# Tuning the density of GaPO4 (P3_121) by share of P replaced by As

At which share of P replaced by As does the density of GaPO4 (P3_121) reach 3.5 g/cm³, within 0.1 g/cm³? We answer this with PBEsol calculations in Quantum ESPRESSO. The calculations can be set up for the following settings and no others: 0, 33.3, 66.7 and 100 %.

A first run at 66.7 % returns 4.0 g/cm³. The result exceeds the target. A second run at 0 % is needed to see the trend, and it yields 3.5 g/cm³. The result lies within the tolerance, and the target of 3.5 g/cm³ is met after two runs.